The question is which strain along [100] under uniaxial stress brings the volume per atom of Sn4PbTe5 (I4/mmm) to 33.337 Å³, within 0.010 Å³. Calculations with PET-MAD-S 1.6 in UPET answer it. The set of possible settings is limited to 0, +1, +2 and +3 %.

First setting: 0 %. Result: 33.129 Å³. So far the result is too low. Since stretching a crystal usually gives it more volume, the next setting is +2 %. It gave 33.331 Å³. This matches the target within the tolerance. The search ends here.